Target: a maximum zone-centre phonon frequency without LO shift of 484.88 cm⁻¹, within 20.00 cm⁻¹. Candidates: 12 crystals of space group R3m. Each is calculated in turn with r2SCAN in the unnamed code. The table lists the volume per atom of each candidate, taken from earlier calculations.

```
candidate    volume per atom (Å³)
Si3C                         14.7
In7As6P                      28.1
Cd5Te2SeS2                   29.8
Zn5Te2Se2S                   24.4
WMoC                         12.4
Al2Ga3P5                     20.4
Al3In2As2P3                  23.5
Sc2AlIn2N5                   11.3
HfVMoC2                      12.0
Hg5TeSeS3                    28.5
Cd3Hg2Se2S3                  27.0
GaIn3Sb2P2                   28.7
```

Among crystals of space group R3m, a larger volume per atom has mostly gone with a lower maximum zone-centre phonon frequency without LO shift in earlier results. The choice follows this trend. Starting with HfVMoC2 gives 667.91 cm⁻¹. The last result is too high. A larger volume per atom points to Al2Ga3P5 (20.4 Å³), which gives 471.86 cm⁻¹. This crystal meets the target of 484.88 cm⁻¹, and the search ends after two runs.